## Finding a given minimum direct gap among crystals that contain selenium

This entry searches 11 crystals that contain selenium for one whose minimum direct gap is 1.6 eV to within 0.1 eV. Candidates are calculated one after another with HSE06+D3(BJ), using VASP 6.6.1. Atomic positions and cells were taken from a prior relaxation with PBE.

Already known for all of them, the mean atomic mass is shown in the following table.

```
candidate    structure  mean atomic mass (u)
ZnSe          wurtzite                  72.2
Zn2CdSe2S           Cm                  72.2
SrSe         rock salt                  83.3
Cd4Hg2Se5S        P3m1                 106.5
ZnCdTeSe           R3m                  96.1
Mg3ZnHg2Se6       P3m1                  84.4
Cs2Rb2Se3S3         Cm                  77.0
ZnCdHgSe3         P3m1                 102.5
Mg6Se5S           P3m1                  47.7
Cd5PbSe6          P3m1                 103.6
BaHgPbSe3          P-6                 130.3
```

Within crystals that contain selenium, previous results suggest that a higher mean atomic mass usually comes with a smaller minimum direct gap, so the mean atomic mass serves as a guide.

The search opens with Zn2CdSe2S, for which the result is 2.0 eV. To bring the result down, a crystal with a higher mean atomic mass is needed, and SrSe, with a mean atomic mass of 83.3 u, gives 3.8 eV. The result for SrSe moved away from the target, against the rule of thumb, so the mean atomic mass is clearly not all that counts. The search continues nonetheless. As the result is too high, the search moves to a higher mean atomic mass and takes BaHgPbSe3 (130.3 u), which comes out at 1.7 eV. This meets the target of 1.6 eV within the tolerance, so this crystal is the match, after three runs.